## Adjusting thickness of a film with (11-20) faces to reach a chosen surface energy in IrRu (R-3m)

Question: at which thickness of a film with (11-20) faces does the surface energy of IrRu (R-3m) reach 3.28 J/m², within 0.01 J/m²? Calculations with PBEsol in VASP are used to find out. Calculations are limited to 4, 5.4, 6.7 and 8.1 Å.

The first setting tried is 8.1 Å, which gives 3.40 J/m². First run used the outermost setting, and the value was too high. That leaves settings on one side only. Next: 5.4 Å, which gives 3.37 J/m². Continuing past the last setting, 4 Å is tried and yields 3.28 J/m². That is within the tolerance of the target, so the search stops here.